Among 11 crystals that contain hafnium, we looked for a crystal with a formation energy of −2.1058 eV/atom, within 0.1000 eV/atom. Each candidate was calculated separately with optB88-vdW in SIESTA.

Earlier calculations had given the mean nearest-neighbour distance for every candidate. The values were as follows.

```
candidate,structure,mean nearest-neighbour distance (Å)
BaSrHf2O6,Fm-3m,2.2549
ZrHf4N5,I4/m,2.2594
Hf3Nb3C2N4,Cm,2.2370
Hf2TiNbO8,Cmm2,2.0270
ZrHfSiGe,P2_1/m,2.6430
Hf2SiGeO8,I-4m2,1.7795
ZrHfSi2O8,I-4m2,1.7266
Rb2Hf2O5,P4/mmm,2.2347
HfGeO4,P2/c,1.9481
HfSiO4,I4_1/amd,1.7244
HfWSiGe,P2_1/m,2.6008
```

Among crystals that contain hafnium, earlier results indicated that the formation energy was mostly higher where the mean nearest-neighbour distance was larger. The search was guided by this.

1. First, Hf2SiGeO8 was calculated, giving a formation energy of −3.1350 eV/atom.
2. Since the value was too low, the next candidate had a larger mean nearest-neighbour distance. This was Hf2TiNbO8, with a mean nearest-neighbour distance of 2.0270 Å, and it gave −3.4674 eV/atom.
3. With Hf2TiNbO8, the result moved away from the target although the rule of thumb suggested otherwise, so the mean nearest-neighbour distance was not the only factor at work. The search continued. With the result too low, we chose ZrHf4N5, whose mean nearest-neighbour distance of 2.2594 Å was larger. Its calculation gave −2.1477 eV/atom.

This was the crystal we had been looking for, and the search ended there.